The goal is to find which of 15 crystals that contain molybdenum has a formation energy of -0.890 eV/atom, within 0.100 eV/atom. The formation energy is calculated with PBE in CP2K, one candidate at a time. The mean atomic mass is already known for every candidate. It is listed in the table below.

| candidate | structure | mean atomic mass (u) |
|---|---|---|
| MgMoPb2O6 | C2/m | 63 |
| Co2MoB4 | Immm | 37 |
| WMo | R-3m | 140 |
| W2MoO9 | P-3m1 | 51 |
| VMo2N3 | Pmn2_1 | 47 |
| NbNi6Mo | P-6m2 | 68 |
| HfTi2Mo3N6 | P3m1 | 54 |
| TiMo2 | CdI2 type | 80 |
| Y6MoO12 | R-3 | 43 |
| NbNiMo2 | Heusler | 86 |
| TiCoPtMo | F-43m | 99 |
| TiAl2Mo | P4/mmm | 49 |
| Ti2CoMo | P2/m | 63 |
| ReWMoS9 | P3m1 | 63 |
| SrMgMoPbO6 | I-4 | 51 |

Earlier results for crystals that contain molybdenum show a trend. Those with a higher mean atomic mass mostly have a higher formation energy. We use this to guide the choice. For the first run, I chose W2MoO9. Its calculated formation energy is -2.112 eV/atom. The result falls short of the target. The next crystal needs a higher mean atomic mass. TiMo2 fits this with 80 u. Its result is -0.131 eV/atom. Following a linear estimate, the target should lie at a mean atomic mass of about 69 u. No remaining crystal is closer to this than NbNi6Mo, at 68 u. Its result is -0.164 eV/atom. Since the value is too high, the search moves to a lower mean atomic mass. The next candidate is HfTi2Mo3N6, with 54 u. It gives -0.943 eV/atom. The result lies within the tolerance. This crystal is the answer, found after four runs.